**Matching a wanted effective hole mass within a set of crystals of space group C2/m**

The question is which of 10 crystals of space group C2/m has an effective hole mass of 0.725 mₑ, within 0.060 mₑ. We calculate the effective hole mass one candidate at a time, with GLLB-SC in GPAW. The structures used here were not relaxed with the same method. They had been relaxed earlier with PBEsol. The following table lists the band gap for each candidate, taken from earlier calculations.

<table>
<tr><th>candidate</th><th>band gap (eV)</th></tr>
<tr><td>Ru3OsP8</td><td>0.84</td></tr>
<tr><td>Si3Ge2SnN8</td><td>2.86</td></tr>
<tr><td>RuOs3P8</td><td>1.14</td></tr>
<tr><td>TiO2</td><td>5.00</td></tr>
<tr><td>ScAl3N4</td><td>4.18</td></tr>
<tr><td>Zn3Sb2S2Cl8</td><td>4.44</td></tr>
<tr><td>CdSn2PbS4</td><td>0.92</td></tr>
<tr><td>Al3InN4</td><td>3.35</td></tr>
<tr><td>YAl3N4</td><td>3.63</td></tr>
<tr><td>Mg5ZnO6</td><td>6.35</td></tr>
</table>

We are guided by earlier results for crystals of space group C2/m, in which those with a larger band gap mostly show a larger effective hole mass. We start with TiO2, which gives 3.714 mₑ. That is too high, so we turn to a crystal with a smaller band gap: Ru3OsP8, whose band gap is 0.84 eV. It gives 0.311 mₑ. The straight line through the two most recent results meets the target at a band gap near 1.35 eV. So RuOs3P8 is next, at 1.14 eV, and it gives 0.358 mₑ. The result falls short of the target. Next comes Si3Ge2SnN8, with a larger band gap of 2.86 eV, and it gives 0.759 mₑ. This crystal satisfies the requirement, and we can stop after four runs.